Aim: find which of 14 crystals that contain tantalum has a formation energy of -2.4215 eV/atom, within 0.1000 eV/atom. The formation energy is calculated with PBEsol in VASP, one candidate at a time. Known values of mean nearest-neighbour distance from earlier calculations are given in the table for each candidate.

| candidate | mean nearest-neighbour distance (Å) |
|---|---|
| Ta2Cd2O7 (Fd-3m) | 2.05 |
| TiTa2Al9 (Fmmm) | 2.69 |
| Li4Hf2TaV (Pmm2) | 2.71 |
| TaGaP (P-62m) | 2.59 |
| HfTaO4 (P-4m2) | 2.06 |
| K4TaInCl12 (R-3m) | 2.59 |
| Sr2TaBiO6 (P4/mmm) | 2.23 |
| TaNb (P4/mmm) | 2.83 |
| TaAs2 (C2/m) | 2.60 |
| Ba2TaSnO6 (R-3m) | 2.20 |
| TaC (P6_3mc) | 2.07 |
| HfTaSi4 (P2/c) | 2.56 |
| Hf2Ta3V2C7 (R3m) | 2.18 |
| Ta2Nb2CN3 (C2/m) | 2.19 |

Guide for the search: in earlier results for crystals that contain tantalum, the formation energy is mostly higher where the mean nearest-neighbour distance is larger.

HfTaO4 is calculated first. The formation energy is -3.0188 eV/atom. Too low. So the next candidate has a larger mean nearest-neighbour distance. This is Ba2TaSnO6, at 2.20 Å. Result: -2.6472 eV/atom. A straight line through the last two results puts the target at a mean nearest-neighbour distance of about 2.29 Å. Closest among those left is Sr2TaBiO6 (2.23 Å), which gives -2.3893 eV/atom. It meets the target of -2.4215 eV/atom within the tolerance. The search stops after three runs.